# Setting the biaxial strain in the (0001) plane to match a wanted density for VPt4Ge (P-6m2)

This search looks for the biaxial strain in the (0001) plane that brings the density of VPt4Ge (P-6m2) to 16.77 g/cm³ within 0.04 g/cm³, using VASP 6.6.1 with AM05. The set of settings that can be run is fixed to -2.4, -1.2, 0, +1.2 and +2.4 %.

The first run, at 0 %, gives 17.00 g/cm³. The result so far is too high. Since stretching a crystal usually lowers its density, the next run moves to +2.4 %, which gives 16.53 g/cm³. A straight line through the last two runs reaches the target at about +1.2 %. The nearest available setting is +1.2 %, which gives 16.77 g/cm³. The result falls within the tolerance, which completes the search.